### A target effective electron mass among crystals that contain arsenic

Using GPAW with WC, the workflow calculates the effective electron mass of 9 crystals that contain arsenic one by one until it finds a value of 1.047 mₑ, within 0.030 mₑ. These calculations start from structures relaxed in a preceding step with PBE.

The table below lists the band gap of each candidate, as known from earlier calculations.

```
candidate          band gap (eV)
Al3GaB2AsP5 (Cm)             0.7
Li2NbAsO6 (R-3)              2.4
Al3GaB2As6 (Cm)              0.3
Ga2InAsP2 (I-4m2)            0.5
Al2InSbAs2 (Cm)              0.5
Li2NbAsO6 (R3)               2.8
AlGa2In3AsP5 (P1)            0.6
Al4Ga3As6P (Cm)              1.1
AlGaBAs3 (C222_1)            1.0
```

Among crystals that contain arsenic, earlier results show that those with a larger band gap mostly have a larger effective electron mass. This guides the choice of the next candidate. Starting the search, AlGaBAs3 is calculated first and gives 0.332 mₑ. The result falls short of the target, so the search moves to Li2NbAsO6 (R3), whose band gap of 2.8 eV is larger. It gives 1.063 mₑ. Since the result lies within the tolerance around the target of 1.047 mₑ, this crystal is the one sought, and the search is complete.